The question is which thickness of a film with (110) faces gives LiAgTe (half-Heusler) a minimum direct gap of 2.208 eV, to within 0.010 eV. I answered it with HSE06@PBE calculations in GPAW. The crystal structures used here were relaxed with PBEsol first. Runs are only available at 4.6, 6.9, 9.2 and 11.5 Å.

At 4.6 Å the result is 2.251 eV.

The value from the first run, at the edge of the available settings, is too high. That leaves one direction only, and 6.9 Å gives 2.209 eV.

This is within the tolerance, and the search is done.